### Crystals that contain carbon: screening for a target mean nearest-neighbour distance

Of 14 crystals that contain carbon, the one whose mean nearest-neighbour distance equals 2.314 Å to within 0.030 Å is to be identified. Calculations are done singly, with PET-OMAD-S using UPET. The mean atomic mass of each candidate, known beforehand, is given in the table below.

| candidate | structure | mean atomic mass (u) |
|---|---|---|
| WSiC2 | I-42d | 59.0 |
| Mo2Si5C7 | R3m | 29.7 |
| LuMgAlC2 | P-4m2 | 50.1 |
| Hf2TiMoC4 | C2/m | 68.6 |
| Ge4C | C2/m | 60.5 |
| GeC | Cm | 42.3 |
| HfTa2Nb2C5 | Imm2 | 78.6 |
| GaB12C2 | R-3m | 14.9 |
| NbVCO | R3m | 43.0 |
| Hf2SiC | Pmmn | 99.3 |
| CO2 | P4_12_12 | 14.7 |
| NbVC2 | P4/mmm | 42.0 |
| Zr2TaGe2C | P3m1 | 86.8 |
| Ti2Nb2CN3 | I4/mmm | 41.9 |

Previous results for crystals that contain carbon point to a common tendency, namely that a higher mean atomic mass mostly accompanies a larger mean nearest-neighbour distance. This informs the choice.

For NbVC2, the first candidate, the calculation gave 2.152 Å. As the value is too low, the search moved to a higher mean atomic mass, choosing WSiC2 (59.0 u). The calculation gave 1.928 Å. Against expectation, WSiC2 gave a result further from the target. The mean atomic mass does not account for everything, and the search goes on. As the value is too low, the search moved to a higher mean atomic mass, choosing Hf2SiC (99.3 u). The calculation gave 2.329 Å. This identifies the crystal in question, and no further candidates were examined.